Task: among 11 films with (11-20) faces, find one with an ionisation energy of 7.1 eV ± 0.1 eV. Each candidate is calculated separately with PBEsol in Quantum ESPRESSO.

For every candidate, the band gap is already available from previous calculations and is listed below.

| candidate | crystal structure | film | band gap (eV) |
|---|---|---|---|
| Ga2In3As5(11-20) | R3m | 8.4 Å | 0.965 |
| CdSiN2(11-20) | R3m | 4.7 Å | 0.546 |
| MgZnTe2(11-20) | R3m | 11.0 Å | 1.919 |
| AlAgO2(11-20) | P6_3/mmc | 4.3 Å | 1.539 |
| Ag2IBr(11-20) | R3m | 6.7 Å | 1.901 |
| Zn4TeSe2S(11-20) | P3m1 | 10.0 Å | 1.670 |
| LiNbO3(11-20) | R-3 | 10.4 Å | 3.729 |
| La2ZnNiO6(11-20) | R-3 | 11.0 Å | 0.554 |
| AlBPN(11-20) | P3m1 | 6.3 Å | 1.822 |
| Pb5Se2S3(11-20) | R-3m | 4.2 Å | 1.651 |
| MgAlGaO4(11-20) | R3m | 6.3 Å | 2.608 |

The band gap serves as a guide here, since earlier results for films with (11-20) faces show that a larger band gap mostly comes with a higher ionisation energy.

1. The calculation for Pb5Se2S3(11-20), the first candidate, yields 4.8 eV.
2. The result is below the target. We move to a larger band gap and take LiNbO3(11-20) (3.729 eV), which gives 7.1 eV.

The target is met by LiNbO3(11-20), at 7.1 eV, found after two runs.